The task is to find which of 14 crystals of four elements has a band gap of 2.74 eV, within 0.20 eV. The band gap is calculated for one candidate at a time with HSE06@PBE in GPAW 26.7.0. All calculations start from geometries relaxed with r2SCAN. As a guide, the mean atomic mass of each candidate is tabulated below.

| candidate | structure | mean atomic mass (u) |
|---|---|---|
| CsKPtC2 | P2/c | 78.22 |
| Ba2YNbO6 | Fm-3m | 55.25 |
| HfSn2Pb3O9 | Cmmm | 78.77 |
| SrAgSCl | P4/nmm | 65.75 |
| AlGaAg2S4 | I-4 | 55.09 |
| SrCa2AsBr3 | P4/mmm | 68.92 |
| HfAl2PbO6 | P4/mmm | 53.56 |
| SrZrAl2O6 | I-42m | 32.88 |
| AlInCd2O5 | P6_3/mmc | 49.62 |
| Ba2ZrPbO6 | P4/mmm | 66.91 |
| Cs4SnPb3Br12 | Im-3m | 111.54 |
| K2BrClO6 | R3m | 28.95 |
| K2CaMgF6 | Fm-3m | 25.66 |
| CaSn2PbO6 | I-42m | 58.07 |

In earlier work on crystals of four elements, crystals with a higher mean atomic mass have mostly shown a smaller band gap. The next candidate is chosen with this in mind. The search began with Ba2YNbO6. Its band gap came out as 4.88 eV. Too high. Following the rule of thumb, CsKPtC2 was chosen next for its higher mean atomic mass of 78.22 u, and it gave 1.93 eV. A linear estimate from the last two results placed the target at a mean atomic mass of about 71.91 u. The nearest candidate left was SrCa2AsBr3 (68.92 u), which gave 2.34 eV. The straight line through the two latest results met the target at a mean atomic mass of about 59.85 u, and CaSn2PbO6, at 58.07 u, was the nearest candidate left. It gave 2.86 eV. The result matches the target of 2.74 eV, so this is the crystal that was looked for. The search took four runs.